# Crystals that contain selenium: screening by density

9 crystals that contain selenium. Looking for a density of 6.40 g/cm³ (within 0.20 g/cm³). One calculation per candidate, PBEsol in VASP 6.6.1.

Table of candidates with their known mean atomic mass:

| candidate | structure | mean atomic mass (u) |
|---|---|---|
| MgPb2Se2S | P3m1 | 104.8 |
| P3Se2S | P-3m1 | 47.2 |
| AgAuSe | Fddd | 127.9 |
| CdSnTeSe | P3m1 | 109.4 |
| Cd3SeS2 | P2/m | 80.1 |
| Ta4InTe4Se4 | F-43m | 128.1 |
| Li6Sb2Se5S | P1 | 50.9 |
| Hf3SnSe8 | P2 | 107.2 |
| Pd4Bi4TeSe3 | R3 | 135.5 |

Among crystals that contain selenium, earlier results link a higher mean atomic mass to a higher density in most cases. The choice follows this.

Run 1 is AgAuSe. Its density comes out at 9.68 g/cm³.

The value is too high. With a lower mean atomic mass of 80.1 u, Cd3SeS2 is next and gives 6.44 g/cm³.

The crystal we looked for is found. The search ends.